This entry searches 8 lead-doped crystals for a substitution energy of 6.300 eV within 0.200 eV, calculating one candidate at a time by PBEsol in the unnamed code.

I list the distance to the site's neighbours of each candidate as found in earlier calculations.

```
candidate,crystal structure,defect,mean distance to neighbours (Å)
AlAgO2,Pna2_1,"Pb-doped, cell of 32 atoms",2.1623
Cu2ZnSnS4,I-4,"Pb-doped, cell of 32 atoms",2.7395
GaInSe2,–,"Pb-doped, sheet, cell of 32 atoms",2.8486
GaInTe2,R-3m,"Pb-doped, cell of 52 atoms",3.1338
Cs4AgAu3O4,Fmm2,"Pb-doped, cell of 36 atoms",2.2138
NaIn2TlC2,P-6m2,"Pb-doped, cell of 24 atoms",3.5542
ScN,zinc blende,"Pb-doped, cell of 32 atoms",2.3401
SmCu4Ag,F-43m,"Pb-doped, cell of 24 atoms",3.0328
```

Among lead-doped crystals, a larger distance to the site's neighbours has mostly gone with a lower substitution energy in earlier results. I let this guide which candidate to try. I start with Pb-doped ScN and obtain 5.484 eV. That is too low, so I turn to a crystal with a smaller distance to the site's neighbours: Pb-doped AlAgO2, whose distance to the site's neighbours is 2.1623 Å. It gives 6.343 eV. So this is the crystal the search was meant to find.